This search goes through 15 crystals that contain aluminium to find one whose transverse speed of sound is 3.71 km/s, within 0.10 km/s. Candidates are run one at a time with MACE-MPA-0+D3(BJ) in MACE.

For each candidate, the volume per atom is already available from earlier calculations. The values are as follows.

| candidate | structure | volume per atom (Å³) |
|---|---|---|
| Al3Ga3SbAs3P2 | P31m | 22.8 |
| AlGaP2S8 | C2 | 21.3 |
| Al3GaSe6 | R3 | 20.4 |
| LiScNbAlO6 | Pm | 12.3 |
| Al2GaB2As5 | Imm2 | 18.7 |
| AlInO3 | R-3c | 10.0 |
| ScAlGa2N4 | P-42m | 11.8 |
| Sc3AlGaN5 | I4mm | 10.5 |
| ZnAlInO4 | Imma | 11.3 |
| LaYScAlO6 | R3 | 11.8 |
| Al2GeO5 | Pnma | 11.2 |
| ScZnAlO4 | Imma | 10.8 |
| Y2Sc2AlN5 | C2/m | 12.0 |
| AlBN2 | P3m1 | 8.1 |
| AlGaPN | P3m1 | 15.3 |

To choose the next candidate, the workflow relies on earlier results for crystals that contain aluminium: in these, a larger volume per atom mostly comes with a lower transverse speed of sound.

The search begins with LaYScAlO6, whose transverse speed of sound is 4.00 km/s. The result is above the target. We move to a crystal with a larger volume per atom, Y2Sc2AlN5 at 12.0 Å³, and obtain 4.93 km/s. The result for Y2Sc2AlN5 does not follow the rule of thumb and moves away from the target. We keep in mind that the volume per atom is not the only factor and go on. Since the value is too high, we pick Al2GaB2As5, whose volume per atom is larger at 18.7 Å³. The calculation gives 2.91 km/s. A straight line through the last two results puts the target at a volume per atom of about 16.0 Å³. Of the candidates left, AlGaPN comes nearest (15.3 Å³), and it gives 3.26 km/s. That is too low, so the next candidate has a smaller volume per atom: LiScNbAlO6, with 12.3 Å³. It gives 3.71 km/s. This crystal therefore meets the target of 3.71 km/s, and the search is complete after five runs.